The question is at which biaxial strain in the (001) plane the volume per atom of Co3NiRuSi10 (Imm2) reaches 13.143 Å³, within 0.020 Å³. Calculations with PBEsol in VASP answer it. The calculations cover only the settings 0, +1, +2 and +3 %.

The search starts at 0 %. This gives 13.027 Å³.

The next run uses +2 % and gives 13.243 Å³. This choice follows from the last result, which was too low, and from the fact that stretching a crystal usually gives it more volume.

A straight line through the last two points crosses the target at about +1.1 %. The run at +1 %, the nearest setting, gives 13.149 Å³.

This result, 13.149 Å³ at +1 %, meets the target of 13.143 Å³. The search needed three runs.